Target: a band gap of 0.99 eV, within 0.03 eV, for YBe2N2Cl (P-6m2). Setting varied: biaxial strain in the (0001) plane. Method: PBEsol in ABINIT 10.8.3. Structures come from a prior relaxation with PBE. The accessible settings are limited to -1.6, -0.8, 0, +0.8 and +1.6 %.

Run one, at +1.6 %: 1.27 eV. An extreme setting was tried first and returned a value above the target. The search continues on the one side left, with 0 %, which gives 1.00 eV. This is within the tolerance, so the search ends.